Our goal here: a shear modulus of 62.88 GPa for Si (diamond), within 0.50 GPa, by choosing the right share of Si replaced by Ge. All runs are done with LDA in CP2K 2026.2. The available settings are 0, 25, 50, 75 and 100 %. Nothing in between can be computed.

At 100 %, our first calculation gives 55.93 GPa.
The first run used the setting at one end of the range, and its result was too low. That leaves only the settings on one side, so the next run uses 50 %, which gives 62.69 GPa.
That is close enough to 62.88 GPa, and the search ends after two runs.